Finding the biaxial strain in the (001) plane that gives InAs (zinc blende) a set mean nearest-neighbour distance

Goal: a mean nearest-neighbour distance of 2.623 Å ± 0.001 Å for InAs (zinc blende), by varying the biaxial strain in the (001) plane. Calculations: PBEsol, VASP 6.6.1. The search is restricted to the settings -3, -2, -1 and 0 %.

The run at 0 % comes out at 2.638 Å. Stretching a crystal usually moves its atoms apart. With the value too high, the search moves to -2 %, which gives 2.623 Å. This matches 2.623 Å within the tolerance. The search ends after two runs.